**Tuning the volume per atom of Ti (fcc) by varying the biaxial strain in the (110) plane**

Using VASP 6.6.1 with PBE, we search for the biaxial strain in the (110) plane at which the volume per atom of Ti (fcc) equals 17.048 Å³ within 0.060 Å³. Calculations are possible at -3, -1.5, 0, +1.5 and +3 %, but not at any setting in between.

Starting at 0 %, we obtain 17.288 Å³. Our value is too high. It is known that stretching a crystal usually gives it more volume, so the search continues with −3 %. This gives 16.759 Å³. A straight line through the last two runs reaches the target at about −1.4 %. The nearest available setting is −1.5 %, which gives 17.013 Å³. That is within the tolerance, so the search finishes after three runs.